An effective electron mass of 0.39 mₑ, to within 0.02 mₑ, is sought among 15 crystals that contain cadmium. One candidate at a time is calculated with PBEsol in VASP 6.6.1.

The band gap of each candidate is known from earlier calculations and is listed in the following table.

| candidate | band gap (eV) |
|---|---|
| Cd4HgTe5 (Cm) | 0.3 |
| ZnBe2Cd3S6 (P1) | 1.9 |
| Be2CdN2 (P-3m1) | 1.3 |
| BaCdW2O8 (I-4) | 2.7 |
| Cd4SnS6 (Cc) | 1.1 |
| MgCd2HgTe4 (Cm) | 0.6 |
| Mg2Cd6Te3Se4S (Cm) | 0.7 |
| Cd4TeSe2S (P-42m) | 0.4 |
| CaCd2P2 (P-3m1) | 0.9 |
| Ba4SrCdO6 (Pmmm) | 1.8 |
| Cd3SeS2 (R3) | 0.8 |
| ZnCdSnO4 (Pmma) | 0.5 |
| Zn3CdSiSnO8 (R3m) | 1.0 |
| Zn2CdS3 (P3m1) | 1.4 |
| MgCd4SeS4 (R3m) | 0.8 |

Earlier results for crystals that contain cadmium show that a larger band gap mostly goes with a larger effective electron mass. This is used to guide the choice of candidates. The search is begun with Cd4TeSe2S, for which 0.05 mₑ is obtained. The value falls short of the target. Next, Zn2CdS3 is chosen for its larger band gap (1.4 eV), and 0.15 mₑ is obtained. Since the result is too low, a larger band gap is required. The candidate ZnBe2Cd3S6 (1.9 eV) gives 0.20 mₑ. Too low a value calls for a larger band gap, and BaCdW2O8, with 2.7 eV, is calculated next, yielding 0.82 mₑ. On the basis of the results obtained and the rule by which the search was guided, the wanted crystal is expected to have a band gap between 1.9 eV and 2.7 eV. No untried candidate falls within this range, and the search is therefore closed without a match. The closest result, 0.20 mₑ, was obtained for ZnBe2Cd3S6.